Screening crystals that contain selenium by effective hole mass

Among 9 crystals that contain selenium, I looked for one with an effective hole mass of 0.13 mₑ, within 0.03 mₑ. I calculated the effective hole mass with mBJ in VASP, one candidate at a time. Before these calculations, the crystal structures were relaxed with HSE06.

For reference, this table shows the band gap of each candidate from earlier calculations.

| candidate | band gap (eV) |
|---|---|
| LiAl2AgSe4 (I-4) | 3.0 |
| Na3AsSe4 (I-43m) | 1.6 |
| MgAg2SnSe4 (I-42m) | 1.0 |
| Ca6SeS5 (P-62m) | 3.5 |
| Be2Cd3Se4S (I-4m2) | 2.2 |
| Mg3ZnSe4 (P-43m) | 3.5 |
| GeSe2 (P4_12_12) | 1.8 |
| Pb2TeSe (P4/mmm) | 0.6 |
| PbSe (rock salt) | 0.9 |

I chose candidates using a trend from earlier results for crystals that contain selenium. Within this group, a larger band gap is mostly accompanied by a larger effective hole mass.

The first candidate was GeSe2. Its effective hole mass came out as 0.86 mₑ. The result was above the target, so the next run was Pb2TeSe, with its smaller band gap of 0.6 eV. It gave 0.12 mₑ. The value is close enough to 0.13 mₑ, so this crystal is the one I wanted, found after two runs.